Search over strain along [100] under uniaxial stress for a target density of TaTe2 (C2/m)

Calculations (PBE+D3(BJ), VASP) are used to find at which strain along [100] under uniaxial stress the density of TaTe2 (C2/m) equals 9.731 g/cm³, to within 0.010 g/cm³. Runs are possible only at the following settings: -4.5, -3, -1.5 and 0 %.

Starting at 0 %, a value of 9.573 g/cm³ is found. Because stretching a crystal usually lowers its density, and the value obtained so far is too low, the search was moved to −3 %. This run gave 9.730 g/cm³. The value is within the tolerance, and the search was stopped here, after two runs.